**Films that contain gallium screened for a given minimum direct gap**

Calculations with PBE in GPAW 26.7.0 were run one candidate at a time to find which of 12 films that contain gallium had a minimum direct gap of 2.3 eV, within 0.1 eV.

We started from the mean nearest-neighbour distance of the candidates, which earlier calculations had already provided, as given below.

| candidate | crystal structure | film | mean nearest-neighbour distance (Å) |
|---|---|---|---|
| Ga2SbAs(11-20) | R3m | 6.3 Å | 2.54 |
| Al2Ga3As5(100) | Imm2 | 6.1 Å | 2.48 |
| GaCuTeSe(010) | Cc | 4.2 Å | 2.43 |
| LiGaSe2(11-20) | R3m | 4.1 Å | 2.37 |
| GaAlP2(11-20) | P3m1 | 3.8 Å | 2.32 |
| AlGa4As5(100) | I-4 | 18.2 Å | 2.50 |
| GaInBiI(10-10) | P6_3mc | 4.4 Å | 2.87 |
| Al3Ga3Bi2SbAs3(010) | Cm | 6.4 Å | 2.55 |
| Al2GaAs3(100) | Imm2 | 8.1 Å | 2.46 |
| GaTlTeSe(100) | P4/mbm | 12.7 Å | 2.72 |
| GaInBiAs(11-20) | R3m | 6.7 Å | 2.61 |
| AlGa2AsP2(11-20) | P3m1 | 3.9 Å | 2.35 |

For films that contain gallium, earlier results had shown that the mean nearest-neighbour distance and the minimum direct gap mostly moved in opposite directions, with a larger mean nearest-neighbour distance giving a smaller minimum direct gap. We relied on this when choosing. The calculation for the first candidate, Al2GaAs3(100), gave 1.4 eV. That was too low, so a crystal with a smaller mean nearest-neighbour distance came next: GaAlP2(11-20), whose mean nearest-neighbour distance was 2.32 Å. It gave 2.2 eV. This was the crystal we had been looking for, and the search ended there.